## Finding the biaxial strain in its plane at which HfS2 (single layer) reaches a target ionisation energy

This search varies the biaxial strain in its plane for HfS2 (single layer) until its ionisation energy comes within 0.020 eV of 6.611 eV. Each run uses r2SCAN in VASP. Runs are possible only at -1.5, 0, +1.5 and +3 %.

We start at 0 % and get 6.728 eV. That is too high. One run does not show which way to go, so a second run follows at +1.5 %. It gives 6.835 eV. A straight line through the last two runs reaches the target near -1.6 %. The nearest available setting is -1.5 %, which gives 6.604 eV. The result is close enough to the target of 6.611 eV. The search stops here.